The task is to find the biaxial strain in the (001) plane that brings the effective hole mass of TiWO5 (Pm) to 1.953 mₑ, within 0.009 mₑ. Each run uses PBEsol in GPAW. Runs are possible at -2, -1, 0, +1 and +2 % only.

A first run at 0 % returns 1.907 mₑ. The result lies below the target. A second run at +1 % shows the direction and gives 1.959 mₑ. The value falls within the tolerance of the target, which ends the search.